The density of ZrTiPb2O6 (R3m) depends on the biaxial strain in the (0001) plane. We look for the biaxial strain in the (0001) plane at which it equals 7.868 g/cm³, within 0.010 g/cm³. All runs use r2SCAN in VASP. Runs are possible only at the settings -1, -0.5, 0, +0.5 and +1 %.

Step 1: run at 0 %. The value is 7.969 g/cm³.

We have a value that is too high. It is known that stretching a crystal usually lowers its density. That points the search toward +0.5 %. With +0.5 % we obtain 7.918 g/cm³.

A straight line through the last two runs reaches the target at about +0.99 %. The nearest available setting is +1 %. It gives 7.867 g/cm³.

This is within the tolerance. The search ends here.